For PbZrO3 (P4mm), the question is which biaxial strain in the (100) plane gives a strain normal to the plane of 1.202 %, within 0.100 %. Calculations with CHGNet 0.3.0, run in the chgnet package, are used to answer it. Calculations are available only at the following settings: -1.5, -0.75, +0.75 and +1.5 %.

Run one is made at −0.75 %. It gives 0.563 %. Because a crystal that is stretched in a plane usually gets thinner across it, a result that is too low tells us which side to search on. The next run uses −1.5 % and gives 1.168 %. The value is within the tolerance, which completes the search after two runs.